# NiCl2 (single layer): steering its maximum zone-centre phonon frequency without LO shift with the biaxial strain in its plane

At which biaxial strain in its plane does the maximum zone-centre phonon frequency without LO shift of NiCl2 (single layer) reach 271 cm⁻¹, to within 1 cm⁻¹? Calculations with PBEsol in the unnamed plane-wave code answer the question. The available runs cover -1.2, 0, +1.2 and +2.4 % and nothing in between.

The search opens at 0 %, where the result is 267 cm⁻¹. The result lies below the target, and one run cannot tell whether to raise or lower the setting. A second run at +2.4 % probes this and gives 258 cm⁻¹. A linear estimate based on the last two runs lands at about −1.1 %, so the next run uses −1.2 %, the nearest available setting. It gives 271 cm⁻¹. This result falls inside the tolerance, and the search stops here.